### Screening crystals that contain tungsten by longitudinal speed of sound

Using MACE-MPA-0 in MACE 0.3.16, I calculate the longitudinal speed of sound of 11 crystals that contain tungsten one at a time until one gives 7.744 km/s within 0.100 km/s.

Each candidate's mean atomic mass is known beforehand and appears below.

```
candidate,structure,mean atomic mass (u)
TiW2,CdI2 type,139
MnW3,Pm-3n,152
WMo2N3,Cmc2_1,70
VWN2,P-6m2,66
NbWSi4,I4_1/amd,65
W2MoTeO12,P1,49
AlW7,Cmmm,164
Nb2W3,Fmmm,147
PtW3,Pm-3n,187
V2FeW,Heusler,85
NbWSiC,R3m,79
```

Among crystals that contain tungsten, those with a higher mean atomic mass have mostly shown a lower longitudinal speed of sound in earlier results. I relied on this when selecting candidates.

Nb2W3 comes first, and its longitudinal speed of sound is 5.455 km/s.

To bring the value up, I pick NbWSi4, with a lower mean atomic mass (65 u), and get 7.776 km/s.

This is the crystal I was looking for.